Control of the mean nearest-neighbour distance of In7As3P4 (Cm) by the biaxial strain in the (001) plane

For In7As3P4 (Cm), we search for the biaxial strain in the (001) plane that gives a mean nearest-neighbour distance of 2.562 Å, within 0.001 Å, using PET-MAD-S 1.6 as implemented in UPET. We compute this quantity only at -1.2, 0, +1.2 and +2.4 %.

Starting at 0 %, we obtain a value of 2.575 Å.

So far the value is too high. The known trend that stretching a crystal usually moves its atoms apart points toward −1.2 %, and the run there produces 2.562 Å. This run satisfies the tolerance and completes the search.